## Screening crystals of space group P-3m1 for a target density

We sought, among 11 crystals of space group P-3m1, a crystal with a density of 2.92 g/cm³ to within 0.40 g/cm³. Candidates were calculated one after another with r2SCAN using GPAW.

For all candidates, the mean atomic mass is known in advance, as listed below.

```
candidate	mean atomic mass (u)
Hf6CN5	96.1
Rb2PtC2	78.0
Ti4Ta2CN	72.4
Y3C2I	69.6
CaCd2As2	82.9
K2PdC2	41.7
ScF3	25.5
K2PtSi2	65.9
CaCd2P2	65.4
CaCd2Sb2	101.7
Cu2Pt3	142.5
```

The choice of candidates was guided by earlier results for crystals of space group P-3m1, in which a higher mean atomic mass mostly goes with a higher density.

For Y3C2I, the first candidate, the calculation yields 5.51 g/cm³.

With the value above the target, the search moved to CaCd2P2, a crystal with a lower mean atomic mass (65.4 u), which gives 4.84 g/cm³.

As the result exceeds the target, we turned to a crystal with a lower mean atomic mass, namely K2PdC2 (41.7 u), which yields 2.92 g/cm³.

The result lies within the tolerance, and this crystal is therefore the one sought.